### Search over strain along [001] under uniaxial stress for a target effective electron mass in Nb2O5 (C2/m)

At which strain along [001] under uniaxial stress does the effective electron mass of Nb2O5 (C2/m) come to 0.60 mₑ, within 0.01 mₑ? This is determined by calculations with PBEsol in SIESTA. No settings other than -1.2, 0, +1.2 and +2.4 % can be run.

The initial calculation is made at 0 % and returns 0.55 mₑ.
This is too low, and the direction is not yet known. A second run at +1.2 % gives 0.60 mₑ.
This meets the target: at +1.2 % the value is 0.60 mₑ, after two runs.